Target: a density of states near the Fermi level of 0.36 states/eV per atom, within 0.01 states/eV per atom, for one of 12 crystals that contain silicon. Calculations are done one at a time with LAK in VASP 6.6.1. Structures used here were first relaxed at the r2SCAN+rVV10 level.

Candidates with their known mean atomic mass:

```
candidate   structure  mean atomic mass (u)
SiSnTe         P4/nmm                  91.5
Si4Ge2SnC3       Imm2                  41.2
SiSn2C            R3m                  69.4
ZrSi4Ge2C3       Imm2                  38.5
SiPbC2           Pmm2                  64.8
Si3GeC4          Pmm2                  25.6
TaSiC2           Pmm2                  58.3
Si4Ge2PbC3       Imm2                  50.1
SiSnPbC           R3m                  91.5
SiGe2C            R3m                  46.3
HfSi4Ge2C3       Imm2                  47.2
ZnSiN2          P-6m2                  30.4
```

Earlier results for crystals that contain silicon show that those with a higher mean atomic mass mostly have a higher density of states near the Fermi level. This guides the choice.

Starting with Si4Ge2SnC3, the density of states near the Fermi level comes out at 0.13 states/eV per atom.

The result lies below the target. The next candidate therefore has a higher mean atomic mass: SiSnTe, at 91.5 u, which gives 0.37 states/eV per atom.

This is the crystal that was looked for, so the search stops here.